The goal is an effective hole mass of 0.852 mₑ, within 0.006 mₑ, for ZnPbI4 (P3m1). The setting to adjust is the biaxial strain in the (0001) plane, and each run uses PBE+D3(BJ) in SIESTA 5.4.2. For this exercise, the available settings are limited to -2.4, 0, +1.2 and +2.4 %.

We start at 0 % and obtain 0.839 mₑ.
Next, to find out which way to move from a value that is too low, we run at +2.4 %: 0.691 mₑ.
The direction has to be reversed, so the next run is at -2.4 %, which yields 0.855 mₑ.
This result lies within the tolerance, and the search ends here.
Exactly 0.852 mₑ corresponds, by interpolation between the runs, to about -1.95 %.